Aim of this series: the biaxial strain in the (0001) plane giving TiMnO3 (R3c) a volume per atom of 10.246 Å³ within 0.020 Å³, found from runs with PBEsol in GPAW. The runs were limited to -2.4, -1.6, -0.8 and 0 %. No other settings were possible.

The series began at 0 %, with a result of 10.464 Å³. Since the value was too high and stretching a crystal usually gives it more volume, the setting was moved to −0.8 %. That run gave 10.377 Å³. Still short of the target after a step in the right direction, so the setting was moved on to −1.6 %. Result: 10.295 Å³. Fitting a straight line to the last two runs gave about −2.08 %. The closest setting on hand, −2.4 %, was run next and gave 10.208 Å³. The search ended without a match. The target, 10.246 Å³, lay between the results for −2.4 % and −1.6 %, two neighbouring settings, yet both missed it by more than the tolerance. −2.4 % came closest at 10.208 Å³. Linear interpolation put the target at roughly −2.05 %.